Locating the thickness of a hydrogen-capped film with (100) faces that gives Si3Ge (Fmm2) a chosen band gap

This brief seeks the thickness of a hydrogen-capped film with (100) faces that brings the band gap of Si3Ge (Fmm2) to 1.60 eV within 0.04 eV, using PBEsol in GPAW 26.7.0. The available settings are limited to 5.8, 7.8, 9.7 and 11.7 Å.

At 7.8 Å, the first result is 1.21 eV. This lies below the target, and one point gives no direction. A second run at 5.8 Å returns 1.58 eV. That meets the target of 1.60 eV within the tolerance, and the search stops after two runs.